Target: density of 5.605 g/cm³ for SrCu2O3 (Cmmm), within 0.010 g/cm³. Setting to vary: biaxial strain in the (010) plane. Calculations with PET-MAD-S 1.6 in UPET 0.3.1. The available settings are -3.6, -2.4, -1.2 and 0 %. Nothing in between can be run.

At 0 % the value is 5.516 g/cm³. So far the value is too low. We know that stretching a crystal usually lowers its density. That points to -2.4 %, which gives 5.705 g/cm³. A line through the last two points hits the target near -1.1 %. Closest option is -1.2 %. Got 5.610 g/cm³. That is within the tolerance. We stop here.